The strain along [001] under uniaxial stress is sought at which the uniaxial stress of HfVMn (Imma) comes to 2.25 GPa, to within 0.20 GPa. Runs use PET-OMat-S with UPET. The entries for this crystal cover -2, -1, +1 and +2 % and no other settings.

A first calculation at +1 % yields 1.08 GPa. The last result is too low. As more stretching needs more tensile stress, the next candidate is +2 %, whose run gives 2.15 GPa. This is within the tolerance of the target, and the search ends after two runs.